Selecting a candidate by longitudinal speed of sound from crystals that contain carbon

Using UPET 0.3.1 with PET-OMAD-S, 12 crystals that contain carbon are screened one at a time for a longitudinal speed of sound of 7.49 km/s, within 0.20 km/s. Earlier calculations give the mean nearest-neighbour distance for every candidate, as listed below.

```
candidate         mean nearest-neighbour distance (Å)
Ta3InC (Pm-3m)                                   2.32
Ti4CN3 (Pm-3m)                                   2.11
ZrTa3C4 (Pm-3m)                                  2.24
NbV5C3 (P31m)                                    2.01
Nb4C3N (Pm-3m)                                   2.22
TaSi5C6 (R3)                                     1.91
Si9C (Imm2)                                      2.17
Zr2NbCN2 (I4mm)                                  2.23
Si7GeC8 (P3m1)                                   1.89
Ta3NbCN3 (Cm)                                    2.02
HfTi2SiC4 (P3m1)                                 1.98
Ge4SnPb4C (R3m)                                  2.58
```

Earlier results for crystals that contain carbon show that those with a larger mean nearest-neighbour distance mostly have a lower longitudinal speed of sound. This guides the choice of candidates.

The first candidate is Si7GeC8, and its longitudinal speed of sound comes out as 11.00 km/s.

Too high. Moving to a larger mean nearest-neighbour distance, the next candidate is Nb4C3N (2.22 Å), which gives 7.55 km/s.

Target of 7.49 km/s met. This crystal is the one the search was after.